Which of 13 crystals of space group Cmmm that contain nitrogen has a density of 4.77 g/cm³, within 0.10 g/cm³? We calculate the density for one candidate at a time with r2SCAN in VASP 6.6.1.

The table lists the mean atomic mass of each candidate. These values are already known.

```
candidate  mean atomic mass (u)
Sc3AlN4                      27
Ti4CN3                       31
Sc5InN6                      35
YAl3N4                       28
Ti8CN7                       31
Hf4CN3                       96
Al7InN8                      26
YSc2AlN4                     33
Zr4CN                        65
Y2ScAlN4                     38
Zr4CN3                       52
Sr4MgZnN4                    50
V4CN3                        32
```

Earlier results for crystals of space group Cmmm that contain nitrogen show that those with a higher mean atomic mass mostly have a higher density. This guides the choice.

Candidate 1 is Ti8CN7, with a result of 5.33 g/cm³. Above the target, so we move to a lower mean atomic mass. Sc3AlN4 has 27 u and gives 4.22 g/cm³. Too low. We pick a candidate with a higher mean atomic mass, YAl3N4 (28 u). The result is 4.72 g/cm³. The search is complete. This is the crystal it was looking for.